To find a crystal with a defect formation energy of 4.04 eV (within 0.10 eV) among 11 oxygen vacancies, I ran PBE calculations in VASP, one candidate after another. The candidates' maximum shifts of a host atom, from calculations done earlier, are set out in this table:

| candidate | crystal structure | defect | max. shift of a host atom (Å) |
|---|---|---|---|
| La5YO9 | P3m1 | O vacancy (site 2 of 9), cell of 44 atoms | 0.09 |
| ZrTi2Pb3O9 | Pmm2 | O vacancy (site 2 of 6), cell of 29 atoms | 0.30 |
| GeO2 | P4_2/mnm | O vacancy, −2% biaxial strain in the (001) plane, cell of 23 atoms | 0.09 |
| Li2NbCo3O8 | P6_3mc | O vacancy (site 4 of 4), cell of 27 atoms | 0.32 |
| LuTaO4 | C2/c | O vacancy (4-fold site), cell of 23 atoms | 0.10 |
| Li2NiW2O8 | P-1 | O vacancy (next to 2 Li, 1 Ni and 1 W), cell of 25 atoms | 0.28 |
| K2TaNbO6 | P4mm | O vacancy (next to 1 Nb), cell of 29 atoms | 0.23 |
| MgO | wurtzite | O vacancy, +2.25% biaxial strain in the (0001) plane, cell of 35 atoms | 0.10 |
| AlInO3 | R32 | O vacancy (2-fold site), cell of 39 atoms | 0.29 |
| MgZnH4O4 | – | O vacancy (2-fold site), sheet, cell of 19 atoms | 1.02 |
| Hf3TiO8 | I-42m | O vacancy (4-fold site), cell of 23 atoms | 0.20 |

Earlier results for oxygen vacancies show that those with a larger maximum shift of a host atom mostly have a lower defect formation energy, and I used that to guide the choice.

1. The O vacancy in MgO was calculated first and gave a defect formation energy of 6.15 eV.
2. That is too high, so the next candidate had a larger maximum shift of a host atom: the O vacancy in Li2NbCo3O8, at 0.32 Å. It gave 3.99 eV.

With 3.99 eV, the O vacancy in Li2NbCo3O8 is within range of 4.04 eV, which ended the search after two runs.